**Finding a chosen minimum direct gap among crystals that contain aluminium**

The target is a minimum direct gap of 3.9 eV, within 0.2 eV. There are 12 crystals that contain aluminium to choose from. Candidates are calculated one by one, using r2SCAN in VASP. The structures came from an earlier relaxation. That relaxation used PBE. For each candidate, the mean atomic mass is known in advance. It is shown below.

```
candidate   structure  mean atomic mass (u)
AlPO4          P3_121                 20.33
AlI3O9           P6_3                 42.44
LaLuAl2O6       I-42m                 46.38
Y3Sc2Al2N7        R3m                 36.33
AlGaO3            R3c                 28.94
LaAl2BiO6          R3                 49.78
Sc3AlGa2N6       P3m1                 32.11
LuAlGa2O6          Cm                 43.74
AlGaIn2N4        P3m1                 47.80
ScAlCu2O4       P-3m1                 32.88
YAlSi2O7         C2/m                 25.82
AlAsO4         P3_121                 27.65
```

Earlier results for crystals that contain aluminium show a trend. Those with a higher mean atomic mass mostly have a smaller minimum direct gap. This guides the choice.

First comes LaLuAl2O6. Its result is 4.4 eV. Too high. The next candidate needs a higher mean atomic mass. That is LaAl2BiO6, at 49.78 u. Its result is 3.7 eV. The value lies within the tolerance. The crystal we wanted has been found.